### Determination of the biaxial strain in the (001) plane that yields a prescribed density in Hf4Co4Si7 (I4/mmm)

The biaxial strain in the (001) plane at which the density of Hf4Co4Si7 (I4/mmm) reaches 8.73 g/cm³, within 0.02 g/cm³, is sought here by calculations with PBE in VASP. The settings considered here are restricted to 0, +1, +2 and +3 %.

Starting at 0 %, the calculation gives 9.14 g/cm³.

It is known that stretching a crystal usually lowers its density. With the current value too high, the calculation was therefore repeated at +2 %, which yielded 8.86 g/cm³.

A linear estimate from the last two runs places the target near +2.9 %. The closest setting available is +3 %, and it yields 8.72 g/cm³.

The target is thus reached within the tolerance, and the search was completed after three runs.